Target: a mean nearest-neighbour distance of 2.577 Å for ScCu2 (I4/mmm), within 0.003 Å, reached by adjusting the pressure. Each run is a PBEsol calculation in VASP. Runs are restricted to the settings 0, 2.5, 5 and 10 GPa.

The search begins at 0 GPa, which gives 2.642 Å. So far the result is too high. It is known that pressure usually brings the atoms closer together. The next setting was therefore 2.5 GPa, which gave 2.623 Å. A straight line through the two latest results meets the target at about 8.6 GPa. The setting 10 GPa is taken as nearest and gives 2.577 Å. This is close enough to the target. The search was completed in three runs.